My question here is simple: what biaxial strain in the (0001) plane brings the band gap of ZnGeN2 (R-3m) to 0.883 eV, give or take 0.010 eV? To find out, I ran PBE+U calculations in VASP 6.6.1. Only the following settings could be computed: -1, -0.5, 0, +0.5 and +1 %.

The first calculation, at 0 %, comes out at 0.831 eV. That is too low, and one run does not tell me which way to go, so I tried +1 % next. It gives 0.722 eV. Fitting a straight line to the last two runs points to about -0.48 %. The nearest setting, -0.5 %, gives 0.888 eV. That result lies within the tolerance, so three runs were all it took.